A target formation energy among crystals that contain phosphorus

Target: a formation energy of -0.709 eV/atom, within 0.040 eV/atom, among 10 crystals that contain phosphorus. Each candidate is calculated in turn using PBE in VASP 6.6.1. For each candidate, the volume per atom from earlier calculations is as follows.

```json
[
  {"candidate": "Zr2V3Fe9P7", "structure": "P-6", "volume per atom (Å³)": 12.3},
  {"candidate": "Al4PN3", "structure": "Pm", "volume per atom (Å³)": 12.7},
  {"candidate": "Ga8Sb3As2P3", "structure": "Pm", "volume per atom (Å³)": 24.8},
  {"candidate": "B4Sb2AsP", "structure": "Pm", "volume per atom (Å³)": 15.4},
  {"candidate": "ZnGaHgP2", "structure": "P2/m", "volume per atom (Å³)": 19.4},
  {"candidate": "Na3Bi2PS6", "structure": "P-3m1", "volume per atom (Å³)": 22.6},
  {"candidate": "K4HgP2", "structure": "R-3m", "volume per atom (Å³)": 36.7},
  {"candidate": "Al2Ga2SbAs2P", "structure": "Cm", "volume per atom (Å³)": 24.5},
  {"candidate": "Sc2CrAsP", "structure": "Pnma", "volume per atom (Å³)": 17.6},
  {"candidate": "ErNi9P5", "structure": "P6_3/mmc", "volume per atom (Å³)": 12.8}
]
```

Earlier results for crystals that contain phosphorus show that those with a larger volume per atom mostly have a higher formation energy, which guides the choice.

Starting with Ga8Sb3As2P3, the calculated formation energy is -0.251 eV/atom.

As the value is above the target, B4Sb2AsP is chosen next for its smaller volume per atom of 15.4 Å³. It yields 0.149 eV/atom.

The rule of thumb fails for B4Sb2AsP, whose result lies further from the target. The volume per atom is not the only factor. The search goes on. As the value is above the target, Zr2V3Fe9P7 is chosen next for its smaller volume per atom of 12.3 Å³. It yields -0.707 eV/atom.

Close enough to -0.709 eV/atom, so this crystal is the one looked for.